At what biaxial strain in the (110) plane does the density of MoSi (P2_13) come to 6.99 g/cm³? A result within 0.01 g/cm³ is accepted, and each run is made with SevenNet-0 in SevenNet 0.13.0. Only a limited set of settings is available for the calculations, namely -1.2, 0, +1.2 and +2.4 %.

The search is begun at 0 %, where 7.04 g/cm³ is found.

It is known that stretching a crystal usually lowers its density. With the current value too high, the setting is therefore moved to +2.4 %, and 6.96 g/cm³ is obtained.

The linear estimate from the last two runs is about +1.5 %. Since +1.2 % is the nearest available setting, it is chosen, and it gives 6.99 g/cm³.

This is within the tolerance, and the search is ended.